Finding the biaxial strain in the (100) plane that gives ZrHfN (Cmmm) a set mean nearest-neighbour distance

Find, with PBE in VASP, the biaxial strain in the (100) plane that gives ZrHfN (Cmmm) a mean nearest-neighbour distance of 2.248 Å within 0.002 Å. Only the settings -3.6, -2.4, -1.2 and 0 % are available for runs.

The run at -1.2 % comes out at 2.243 Å. So far the value is too low, and stretching a crystal usually moves its atoms apart. This points to 0 %, giving 2.247 Å. The target of 2.248 Å is met within the tolerance, and the search stops here.